## The search for a specified mean nearest-neighbour distance among crystals of space group Pm

Using LDA in CP2K, we calculate the mean nearest-neighbour distance of one candidate after another from 12 crystals of space group Pm until one comes within 0.040 Å of 2.544 Å. The mean atomic mass is already known for every candidate and is listed in the table below.

\begin{tabular}{lr}
\hline
candidate & mean atomic mass (u) \\
\hline
Zr2Si2GeSnN8 & 38.72 \\
Si3Ge12Sn & 67.16 \\
Al3GaAs2P2 & 45.31 \\
In3SbTe3Se3 & 108.59 \\
Zr2Ti2Si3Ge & 54.38 \\
GaInSb2N4 & 60.51 \\
In3Ni4Si3 & 66.35 \\
Zn4Te3Se & 90.41 \\
Cd4Te2SeS & 101.98 \\
ZnCd2HgTe4 & 125.15 \\
Sn2Pb6TeSe7 & 135.06 \\
Y2GaBN4 & 39.30 \\
\hline
\end{tabular}

Earlier results for crystals of space group Pm show that those with a higher mean atomic mass mostly have a larger mean nearest-neighbour distance. This guides the choice of the next candidate. Starting with In3Ni4Si3, we obtain a mean nearest-neighbour distance of 2.388 Å. As the result lies below the target, the next choice is Zn4Te3Se, with a higher mean atomic mass of 90.41 u. It gives 2.517 Å. That matches the target, 2.544 Å, and the search ends here.